## Selecting from crystals that contain magnesium by transverse speed of sound

Using MACE-MPA-0+D3(BJ) in MACE 0.3.16, we calculate the transverse speed of sound of 10 crystals that contain magnesium one at a time until one reaches 1.92 km/s, within 0.10 km/s. The following table gives the mean nearest-neighbour distance of every candidate, as found in earlier calculations.

```
candidate	structure	mean nearest-neighbour distance (Å)
Sr4MgZnB4O12	C2/m	1.67
Mg3Be2O5	Imm2	1.77
MgGa2In2CdO8	Pm	2.02
Mg2Zn3HgO6	C2	2.00
MgAgPO4	Cmcm	1.73
MgTiO3	C2/m	1.90
MgSc4HfIn2O12	C2	2.01
Mg4HfTiSe8	P222_1	2.56
MgZnCdTe3	P3m1	2.73
Mg2ZnCd5O8	Pm	2.06
```

Within crystals that contain magnesium, those with a larger mean nearest-neighbour distance have in earlier results mostly shown a lower transverse speed of sound, so the mean nearest-neighbour distance serves as a guide when choosing among the candidates.

For the first candidate, Sr4MgZnB4O12, the calculation gives 3.43 km/s. The result is too high, so we pick Mg2ZnCd5O8, which has a larger mean nearest-neighbour distance of 2.06 Å. Its calculation gives 2.02 km/s. For Mg2ZnCd5O8 we obtain 2.02 km/s, close enough to 1.92 km/s, so the search is complete after two runs.